Target: a Fermi velocity of 2.967 ×10⁵ m/s for Lu (hcp), with a tolerance of 0.020 ×10⁵ m/s. We vary the strain along [0001] under uniaxial stress and calculate each case with PBE+SOC in VASP. Structure relaxation was done first, with PBEsol, and the values here build on those structures. Only -2, -1, 0, +1 and +2 % are possible settings for a run here.

At 0 % the result is 3.174 ×10⁵ m/s. This is above the target, and one run is not enough to know which way to move. At +1 % the result is 3.073 ×10⁵ m/s. A linear estimate through the last two runs points to about +2.0 %. We run the nearest setting, +2 %, and obtain 2.978 ×10⁵ m/s. That is within the tolerance, so the search stops here.